The question for YClO (P4/nmm) is at which biaxial strain in the (110) plane its band gap reaches 6.702 eV, within 0.010 eV. We answer it with HSE06@PBE calculations in GPAW. The crystal structures used here had been relaxed beforehand with PBE. We cannot choose the setting freely, because runs are possible only at 0, +1.5, +3 and +4.5 %.

A first calculation at +1.5 % yields 6.681 eV. That is too low, and a single run does not show which way to move, so a second run follows at +4.5 %. It gives 6.320 eV. We moved away from the target, so we turn round and try 0 %, on the other side, which gives 6.705 eV. This is within the tolerance of the target, so the search ends here.